Setting the band gap of AgInTe2 (I-42d) by varying the pressure

The target is a band gap of 1.042 eV for AgInTe2 (I-42d), with a tolerance of 0.010 eV. The setting to be varied is the pressure. All runs use HSE06 in VASP. Runs are possible at 0, 1, 2, 3 and 4 GPa, and at no other setting.

The first setting is 0 GPa. It gives 0.986 eV. The value from the first run is too low. That run used the outermost setting, so nothing lies further in that direction. We therefore turn to 2 GPa, and obtain 1.091 eV.

A linear estimate from the last two results points to about 1.1 GPa. We take the closest setting, 1 GPa, and obtain 1.040 eV. The target of 1.042 eV is thus met. The search required three runs.